## Search among crystals that contain tungsten for a target formation energy

The target was a formation energy of -0.33 eV/atom, within 0.08 eV/atom, among 9 crystals that contain tungsten. Calculations used r2SCAN in VASP 6.6.1, one candidate at a time.

For reference, the candidates' mean nearest-neighbour distances from earlier calculations were as follows.

| candidate | structure | mean nearest-neighbour distance (Å) |
|---|---|---|
| W3Mo2N5 | Cm | 2.17 |
| Ta2W4C3N3 | Cm | 2.19 |
| TaAgW2 | Cmm2 | 2.74 |
| TaReW | Amm2 | 2.74 |
| PdWMoSi3 | Amm2 | 2.57 |
| Hf3WO8 | C222 | 2.04 |
| HfTi2WSi4 | Pmm2 | 2.63 |
| WGeO4 | Pnna | 1.87 |
| WMo2N3 | Cmc2_1 | 2.17 |

Earlier data on crystals that contain tungsten linked a larger mean nearest-neighbour distance with a higher formation energy in most cases. This relation, limited to crystals that contain tungsten, directed the search. Candidate 1, WGeO4, gave a formation energy of -1.95 eV/atom. Since the value fell short of the target, Ta2W4C3N3 was chosen for its larger mean nearest-neighbour distance of 2.19 Å. Its result was -0.57 eV/atom. The result lay below the target. The next candidate, HfTi2WSi4, had a larger mean nearest-neighbour distance (2.63 Å) and gave -0.31 eV/atom. This was the crystal sought, and the search for -0.33 eV/atom ended after three runs.